Which of 12 sheets that contain hafnium has an ionisation energy of 6.487 eV, to within 0.040 eV? The ionisation energy is calculated for one candidate after another with r2SCAN+D3(BJ) in GPAW.

Earlier calculations already provide band gap for all candidates, summarised in this table.

```
candidate                      form  band gap (eV)
ZrHfS4                 single layer           1.55
HfPt2S6                single layer           1.78
HfSn2S6                    2 layers           1.36
Hf4Se3S5                   2 layers           1.17
ZrHf2TiSe8                 2 layers           0.46
ZrHf2Se2S4             single layer           1.24
ZrHf3Se8               single layer           0.91
ZrHf2Se5S                  2 layers           0.91
HfPtS4                     2 layers           1.15
HfSn2Se5S                  2 layers           0.72
Hf3Te2Se3S             single layer           0.34
HfSeS       turned 180°, Se over Hf           1.13
```

For sheets that contain hafnium, earlier results indicate that ionisation energy is mostly higher where band gap is larger. The search uses this to pick candidates.

1. The first candidate is HfSeS, with an ionisation energy of 6.100 eV.
2. Since the result is too low, ZrHfS4 is chosen next for its larger band gap of 1.55 eV, and it gives 6.748 eV.
3. From the last two results, a straight line points to a band gap of about 1.38 eV. Closest to that is HfSn2S6, with 1.36 eV, which gives 6.938 eV.
4. The result for HfSn2S6 moved away from the target, against the rule of thumb, so band gap is not all that counts. The search goes on. Since the result is too high, HfPtS4 is chosen next for its smaller band gap of 1.15 eV, and it gives 6.463 eV.

This crystal is the one that was looked for, and the search ends here.